### Selecting from crystals of space group Cmmm by minimum direct gap

Which of 10 crystals of space group Cmmm has a minimum direct gap of 2.2 eV, within 0.1 eV? The minimum direct gap is calculated with PW91 in SIESTA, one candidate at a time. Listed below is the volume per atom for each candidate, taken from earlier calculations.

| candidate | volume per atom (Å³) |
|---|---|
| ZrTiO4 | 11.845 |
| Y3NbO7 | 13.683 |
| Nb3O7F | 12.370 |
| VInO4 | 11.740 |
| SiSn3O8 | 11.620 |
| HfSnO4 | 12.889 |
| Ta3O7F | 12.328 |
| Ba2SrTi3O9 | 12.755 |
| TaBiO4 | 14.623 |
| VAlO4 | 9.557 |

For crystals of space group Cmmm, a larger volume per atom has mostly gone with a larger minimum direct gap in earlier results. The choice is guided by that.

The first candidate is VAlO4, and its minimum direct gap comes out as 0.2 eV. With the value too low, Nb3O7F is tried next for its larger volume per atom of 12.370 Å³. Result: 2.2 eV. This crystal is the one sought, matching 2.2 eV. The search ends after two runs.